## Search over the share of Ge replaced by Si for a target Debye temperature of Mg2Ge (antifluorite)

We searched for the share of Ge replaced by Si that brought the Debye temperature of Mg2Ge (antifluorite) to 519 K, within 7 K, using PBEsol calculations performed with VASP 6.6.1. The grid of settings comprised 0, 25, 50, 75 and 100 % only.

A first calculation was made at 50 % and gave 488 K.

As the first result lay below the target and its dependence on the setting was not yet known, the next run was made at 0 %. This gave 437 K.

The straight line through the previous two runs crossed the target at about 80 %. At 75 %, the setting nearest to this, the value was 519 K.

This was within the tolerance, and the search ended.